Question: at which biaxial strain in the (0001) plane does the density of Hf4AlN3 (P6_3/mmc) reach 11.81 g/cm³, within 0.01 g/cm³? We answer this with PET-MAD-S 1.6 calculations in UPET. Runs are only possible at 0, +0.5, +1 and +1.5 %.

The search begins at 0 %, with a result of 11.95 g/cm³.

The search stands at a value that is too high. It is known that stretching a crystal usually lowers its density. Following that, the next setting is +1 %. It gives 11.81 g/cm³. This value is close enough to the target of 11.81 g/cm³. The search took two runs.